Searching crystals that contain gallium for a given band gap

Which of these 12 crystals that contain gallium has a band gap of 1.379 eV, within 0.100 eV? We'll check them one by one, using SCAN in GPAW. First, the formation energy of each candidate. These come from earlier calculations.

| candidate | formation energy (eV/atom) |
|---|---|
| AlGa2BP4 (P-42m) | -0.3873 |
| NaGaS2 (I-42d) | -1.1333 |
| GaCuS2 (I-42d) | -0.7049 |
| GaSb (P4/mmm) | 0.2077 |
| KGaS2 (I-42d) | -1.1939 |
| AlGa3P4 (P-43m) | -0.5315 |
| Al2Ga2SbAs3 (P-4m2) | -0.3704 |
| NbGaPt (half-Heusler) | -0.9357 |
| Al2GaInP4 (Cm) | -0.5697 |
| Ga2SbAs (P3m1) | -0.2271 |
| AlGa3SbAs3 (P3m1) | -0.3063 |
| AgGaS2 (I-42d) | -0.6211 |

Earlier results for crystals that contain gallium show a pattern. Those with a higher formation energy mostly have a smaller band gap. We use that to pick the next candidate.

1. Start with GaSb. It comes out at 0.000 eV.
2. That's below the target. We go for a lower formation energy: Al2Ga2SbAs3, with -0.3704 eV/atom. Result: 1.051 eV.
3. Draw a straight line through the last two results. Target at a formation energy of about -0.5508 eV/atom. So we take Al2GaInP4, whose formation energy is -0.5697 eV/atom. That gives 1.792 eV.
4. A linear estimate from the last two results says: formation energy near -0.4586 eV/atom. The nearest candidate left is AlGa2BP4, with -0.3873 eV/atom. Result: 1.349 eV.

Good. This is the crystal we wanted.